Sought: the biaxial strain in the (100) plane that gives Al3Ga4As7 (Cm) an effective electron mass of 0.051 mₑ, within 0.003 mₑ. All runs were made with LDA in GPAW 26.7.0. No settings other than -2.4, 0, +1.2 and +2.4 % were considered in the calculations.

The first run, at 0 %, gives 0.066 mₑ.

This is too high, and the direction cannot be told from one run, so a second run is made at −2.4 %, giving 0.330 mₑ.

As the last step led away from the target, +1.2 % is tried instead, on the other side, giving 0.058 mₑ.

Continuing in the same direction, a run at +2.4 % is made, as the last step fell short. It yields 0.050 mₑ.

The deviation from the target is within the tolerance. The search was therefore closed.

For reference, all runs are collected below in the order in which they were performed.

| strain (%) | electron mass (mₑ) |
|---|---|
| 0 | 0.066 |
| −2.4 | 0.330 |
| 1.2 | 0.058 |
| 2.4 | 0.050 |